MgF2 (rutile): share of Mg replaced by Zn required for a specified bulk modulus

For MgF2 (rutile), the share of Mg replaced by Zn is varied until the bulk modulus reaches 108.0 GPa within 0.6 GPa. All runs use PBEsol in VASP 6.6.1. Calculations can be performed at 0, 25, 50, 75 and 100 % only.

At 50 %, the first run yields 106.5 GPa. With one result too low and no direction known, the next run goes to 0 %. It gives 101.4 GPa. Drawing a straight line through the last two results puts the target near 65 %. The next run uses 75 % and gives 109.3 GPa. Between 50 % and 75 % the result passes the target of 108.0 GPa, but both values stay outside the tolerance and no further setting is available. The best result is 109.3 GPa, at 75 %. A straight line through the two results reaches the target at about 63 %.

Each run mentioned so far is listed below, ordered by the time it was made.

| share replaced (%) | bulk modulus (GPa) |
|---|---|
| 50 | 106.5 |
| 0 | 101.4 |
| 75 | 109.3 |